# Biaxial strain in the (111) plane as a control parameter for the mean nearest-neighbour distance of SrSnO3 (cubic perovskite)

The aim was to identify the biaxial strain in the (111) plane at which SrSnO3 (cubic perovskite) has a mean nearest-neighbour distance of 2.211 Å, within 0.002 Å. To this end, AM05 calculations were carried out with VASP. Runs can be performed only at the settings -1.5, 0, +1.5 and +3 %, and no intermediate values are accessible.

The search was started at 0 %, where 2.203 Å was found. The value obtained so far was too low. Since stretching a crystal usually moves its atoms apart, the search moved to +1.5 %, which gave 2.212 Å. This is within the tolerance, and the search was therefore ended.